Search among 10 films with (010) faces that contain selenium for an electron affinity of 4.31 eV within 0.02 eV, calculating one candidate at a time with PBEsol in GPAW. The input structures are PBE relaxed structures. The table gives the band gap of each candidate, taken from earlier calculations.

```
candidate,crystal structure,film,band gap (eV)
Cd4Te3Se(010),Cm,9.2 Å,1.500
CuSbSe2(010),Pnma,4.0 Å,0.257
AlAgSeS(010),Cc,12.5 Å,1.621
Bi2Sb2Te3Se3(010),Cm,8.4 Å,0.816
Zn2Cd2Hg2Te3Se3(010),–,"9 Å, Se at the surface",0.849
ZnHg2Se2S(010),Cm,4.2 Å,1.628
Zn2SeS(010),Pmc2_1,20.5 Å,1.524
Cd3TeSeS(010),Imm2,11.1 Å,0.985
Zn3Be3Se2S4(010),Cm,11.2 Å,2.879
BeCd2Se2S(010),Imm2,18.4 Å,1.195
```

In earlier results for films with (010) faces that contain selenium, the electron affinity is mostly smaller when the band gap is larger. This is used to pick candidates.

Zn3Be3Se2S4(010) first: 3.31 eV. The value lies below the target, and a candidate with a smaller band gap is taken: Zn2Cd2Hg2Te3Se3(010) (0.849 eV), which gives 4.57 eV. Linear estimate from the last two results: band gap about 1.268 eV. Closest remaining is BeCd2Se2S(010), at 1.195 eV, giving 4.31 eV. This crystal lies within tolerance of the target, and the search is complete.